We want the biaxial strain in the (10-10) plane that brings the volume per atom of Sc3AlN4 (R-3m) to 10.68 Å³, allowing 0.02 Å³ either way. Calculations with PBE in SIESTA 5.4.2 settle this. Calculations are only available at the following settings: -0.75, 0, +0.75 and +1.5 %.

To begin with, we calculate at 0 % and get 10.79 Å³.
With the value too high at this point, the physics helps: stretching a crystal usually gives it more volume. Following that, the next setting is -0.75 %, which gave 10.67 Å³.
With that, the result is within the tolerance and the search is done.
For reference, interpolation between the runs gives about -0.688 % for exactly 10.68 Å³.